## Finding the strain along [0001] under uniaxial stress that gives CaCN2 (R-3m) the right mean nearest-neighbour distance

This search looks for the strain along [0001] under uniaxial stress that brings the mean nearest-neighbour distance of CaCN2 (R-3m) to 1.5424 Å, to within 0.0005 Å, using PBEsol in Quantum ESPRESSO 7.5. Runs are available at 0, +1.5, +3 and +4.5 % and at no other settings.

At 0 %, the opening run comes out at 1.5362 Å. It is known that stretching a crystal usually moves its atoms apart. Since the value found so far is too low, the search shifts accordingly to +3 %, where the result is 1.5422 Å. The result sits close enough to the target to count as a hit, and the search finishes after two runs.